Out of 11 crystals that contain selenium, one is sought whose band gap equals 1.22 eV within 0.06 eV. The band gap is computed candidate by candidate with optB86b-vdW in VASP 6.6.1. The atomic positions and cell shapes had been optimised with HSE06 in advance.

The table below lists the candidates together with their mean atomic mass, which is already known.

```
candidate	structure	mean atomic mass (u)
ZnGaAgSe3	Cm	80
InCoAgSe3	Cm	86
Mg2CdSeS2	Cmc2_1	51
MgInAgSe3	Cm	81
CaInAgSe3	Cm	83
GaInCuAgSe4	I-4	84
Sc2SeC	R3m	45
MgZnSe2	R3m	62
AlAgSe2	I-42d	73
Mg2Cd3Se5	I-4m2	78
Al2Ag2TeSe3	C2	79
```

For crystals that contain selenium, the band gap has mostly decreased as the mean atomic mass increased in earlier results. The choice of the next candidate follows this pattern.

1. The first candidate is Al2Ag2TeSe3. Its band gap comes out as 1.13 eV.
2. The result is below the target. Moving to a lower mean atomic mass leads to Mg2Cd3Se5, whose mean atomic mass is 78 u. The calculation gives 1.18 eV.

It meets the target of 1.22 eV within the tolerance. The search ends after two runs.